The objective was a lattice parameter a of 6.719 Å (tolerance 0.010 Å) for BaSi2 (P4_332), adjusted through the share of Ba replaced by Sr. Runs were done in the unnamed code with r2SCAN+rVV10. No runs could be made outside the settings 0, 25, 50, 75 and 100 %.

The search started at 75 %, which gave 6.571 Å. The result fell short of the target, and a single run did not show which way to go. A second run at 25 % gave 6.666 Å. The last step went the right way but not far enough, so the next run was at 0 %. It gave 6.715 Å. This was within the tolerance, and the search ended after three runs.